Locating a chosen electron affinity among films that contain sulfur

We ask which of 13 films that contain sulfur has an electron affinity of 4.923 eV, within 0.100 eV. We compute the electron affinity for one candidate at a time with r2SCAN+rVV10 in VASP 6.6.1. We used structures relaxed previously with r2SCAN.

For each candidate, the band gap is known from previous calculations. These values are shown below.

```
candidate        crystal structure    film  band gap (eV)
Zr2HfS6(11-20)               P-3m1   9.4 Å          0.515
GeSnSeS(11-20)                 R3m   4.0 Å          1.324
ZnS(110)               zinc blende   9.5 Å          2.896
Cd2HgTe2S(010)                Imm2   6.7 Å          1.020
TlBS3(010)                  P2_1/c   5.9 Å          2.471
ZrS2(100)                   Pca2_1  12.8 Å          1.471
Lu2S3(0001)                   R-3c  12.0 Å          2.667
MgZn4S5(11-20)                 R3m   7.8 Å          3.212
MgBeHgS3(11-20)               P3m1   3.9 Å          2.839
Cd5TeSe2S2(100)              I-4m2   8.6 Å          1.496
MgPbS2(010)                   Pmmn  17.1 Å          1.746
Mg2SeS(110)                 P4/mmm   5.3 Å          3.427
CsLuS2(11-20)                 R-3m   7.9 Å          2.844
```

Earlier results for films that contain sulfur show that a larger band gap mostly goes with a smaller electron affinity. This trend guides the choice of candidates. The first candidate is ZnS(110). Its electron affinity comes out as 3.393 eV. The result is too low. We therefore pick a crystal with a smaller band gap: Cd5TeSe2S2(100), at 1.496 eV. It gives 4.168 eV. Since the value is below the target, we try Cd2HgTe2S(010), with a smaller band gap of 1.020 eV. This gives 4.391 eV. The result undershoots. A smaller band gap should help, so we take Zr2HfS6(11-20) (0.515 eV). It returns 4.907 eV. The target is met by Zr2HfS6(11-20), with 4.907 eV. The search used four runs in total.